Below, the share of Nb replaced by V is varied for TaNbN (Cm) until its lattice parameter a lies within 0.010 Å of 5.295 Å. The calculations were done in CP2K 2026.2 with rev-vdW-DF2. Calculations are available only at the following settings: 0, 33.3, 66.7 and 100 %.

The search begins with a run at 33.3 %. The result is 5.223 Å. The result is below the target. A single run does not tell us the direction, so a second one follows at 0 %, giving 5.300 Å. That is close enough to the target of 5.295 Å, and the search ends after two runs.